This search goes through 10 crystals of four elements looking for a shear modulus of 53.5 GPa (tolerance 6.0 GPa). Each candidate is calculated on its own, using PET-OMat-S in UPET 0.3.1.

Below is the volume per atom per candidate, as found in earlier calculations.

```
candidate,structure,volume per atom (Å³)
YAlGaN3,Cm,13.1
Cd4TeSe2S,Amm2,30.5
Zn2Hg4Te3Se3,Pm,31.2
AlGa2AsN2,P3m1,15.0
Ta2CrWN2,P4mm,11.9
ZnCdHgS3,Cm,24.2
VBi2AsO8,I-4,13.1
BaMoB2O6,R-3,13.2
Ta2NbV2C5,Immm,10.5
Al2GaInSb4,P1,31.6
```

Among crystals of four elements, a larger volume per atom mostly goes with a lower shear modulus in earlier results. We use that to guide the choice. We started with YAlGaN3. Its shear modulus comes out at 72.8 GPa. The last result is above the target, so the search moves to a larger volume per atom. AlGa2AsN2, with 15.0 Å³, gives 56.6 GPa. This one fits 53.5 GPa within the tolerance, so the search ends here after two runs.